I wanted to find the biaxial strain in the (010) plane at which ZrTiO4 (P2/c) had a minimum direct gap of 3.39 eV, to within 0.01 eV, and ran LDA calculations in VASP 6.6.1 to find it. The structures were not relaxed in these runs, as that had already been done with r2SCAN. The calculations could only be run at -3, -2, -1 and 0 %.

At 0 %, the first result was 3.26 eV. The result from the first run, made at an end setting, was too low. Because no setting existed past that end, the search could only continue in one direction, and -1 % gave 3.32 eV. A linear estimate from the previous two points gave about -2.2 %. I ran the nearest available setting, -2 %, which gave 3.36 eV. The last two runs, joined by a straight line, pointed to about -2.8 %. The closest setting I could use was -3 %, and it gave 3.39 eV. That was within the tolerance of the target, so the search stopped there.